In this exercise, the maximum zone-centre phonon frequency without LO shift of 14 crystals of space group R3m is calculated candidate by candidate with SevenNet-l3i5 in SevenNet 0.13.0, until one is found at 220.6 cm⁻¹ within 30.0 cm⁻¹.

The mean nearest-neighbour distance of each candidate is known from earlier calculations and is listed in the following table.

```json
[
  {"candidate": "Si3GeSn2C4", "mean nearest-neighbour distance (Å)": 2.0130},
  {"candidate": "ZrSi7C8", "mean nearest-neighbour distance (Å)": 1.9140},
  {"candidate": "Ga6InSb5N2", "mean nearest-neighbour distance (Å)": 2.3935},
  {"candidate": "ScAl2Ga2N5", "mean nearest-neighbour distance (Å)": 1.9502},
  {"candidate": "MgPbSeS", "mean nearest-neighbour distance (Å)": 2.7841},
  {"candidate": "Sc2CO", "mean nearest-neighbour distance (Å)": 2.0903},
  {"candidate": "CdGeAsP", "mean nearest-neighbour distance (Å)": 2.4359},
  {"candidate": "Zr2Hf2CN2", "mean nearest-neighbour distance (Å)": 2.2782},
  {"candidate": "Co2NiMoSi8", "mean nearest-neighbour distance (Å)": 2.3233},
  {"candidate": "TiZnCS", "mean nearest-neighbour distance (Å)": 2.0839},
  {"candidate": "Zn5Cd2SeS6", "mean nearest-neighbour distance (Å)": 2.3983},
  {"candidate": "CaMg2HgTe4", "mean nearest-neighbour distance (Å)": 3.0389},
  {"candidate": "In5SbAs3P", "mean nearest-neighbour distance (Å)": 2.6719},
  {"candidate": "NiIrRu2Si8", "mean nearest-neighbour distance (Å)": 2.4006}
]
```

Since earlier results for crystals of space group R3m show that a larger mean nearest-neighbour distance mostly accompanies a lower maximum zone-centre phonon frequency without LO shift, we let the mean nearest-neighbour distance guide the choice.

Starting with Zn5Cd2SeS6, we obtain 316.2 cm⁻¹.

Too high a value calls for a larger mean nearest-neighbour distance. The next candidate is CdGeAsP, at 2.4359 Å, and it yields 334.4 cm⁻¹.

The rule of thumb fails for CdGeAsP, whose result lies further from the target. Other factors besides the mean nearest-neighbour distance must play a part. We continue the search. Since the value is too high, the next candidate should have a larger mean nearest-neighbour distance. We choose In5SbAs3P (2.6719 Å), which gives 301.7 cm⁻¹.

As the result is too high, we proceed to MgPbSeS, whose mean nearest-neighbour distance of 2.7841 Å is larger. The calculation gives 217.8 cm⁻¹.

This meets the requirement, and the search is complete after four runs.